Finding the pressure that gives TiAl (P4/mmm) a set Poisson's ratio

Using PET-OMAD-S in UPET 0.3.1, we searched for the pressure giving a Poisson's ratio of 0.2553 for TiAl (P4/mmm), to within 0.0010. Only the settings 0, 2, 4, 6 and 8 GPa were accessible to the calculations.

At 6 GPa, the first result was 0.2724. As the value was too high and the direction unclear, we made a second run at 8 GPa. The result was 0.2752. The direction was wrong, so we turned to 4 GPa on the opposite side. This gave 0.2709.

The direction was right but the step too small, so we tried 0 GPa. This gave 0.2549. This met the target of 0.2553 within the tolerance after four runs in total. Interpolating between runs, exactly 0.2553 would have been reached at about 0.10 GPa.